In this example we search for a value of the strain along [010] under uniaxial stress. At that value, the uniaxial stress of ZrSnSe2S2 (C2) should be 0.122 GPa, give or take 0.030 GPa. We use PBE in VASP 6.6.1 for every run. Only the following settings can be chosen for a run: -3, -1.5, +1.5 and +3 %.

Our starting point is −3 %. There the calculation gives −0.245 GPa. The current value is too low. Here the physics helps, since more stretching needs more tensile stress. The next setting is therefore −1.5 %. It gives −0.128 GPa. Let us use a straight line through the last two results. It suggests about +1.7 %. The closest setting we can run is +1.5 %. The result there is 0.140 GPa. We have hit the target within the tolerance. The search is over.